Which of the 11 single layers that contain sulfur has an electron affinity of 5.390 eV, to within 0.070 eV? The electron affinity is calculated for one candidate at a time with PBE in CP2K. Before these calculations, all structures had been relaxed with PBEsol.

Each candidate's band gap has already been calculated. The values are summarised in the table below.

| candidate | band gap (eV) |
|---|---|
| NbSeSBr2 | 1.47 |
| Zr3Se2S4 | 0.81 |
| Bi6Te6SeS2 | 0.99 |
| Bi2Te2S | 1.02 |
| NbSeSI2 | 1.38 |
| Sc6Te2Se3S4 | 1.23 |
| Li3ScGa2S6 | 2.42 |
| Zr2Se3S | 0.84 |
| Sn2SeS3 | 0.93 |
| NbSeSCl2 | 1.46 |
| In4Se5S | 0.47 |

Earlier results for single layers that contain sulfur show that those with a larger band gap mostly have a smaller electron affinity, and this guides the choice of the next candidate.

The search starts with NbSeSBr2. Its electron affinity comes out at 3.782 eV.

The last result is short of the target, so the search moves to In4Se5S, which has a smaller band gap (0.47 eV). It returns 5.734 eV.

The last two results, joined by a straight line, indicate a band gap of around 0.65 eV. The closest candidate still available is Zr3Se2S4 (0.81 eV). Its result is 5.401 eV.

That matches the target within the tolerance, and the search stops.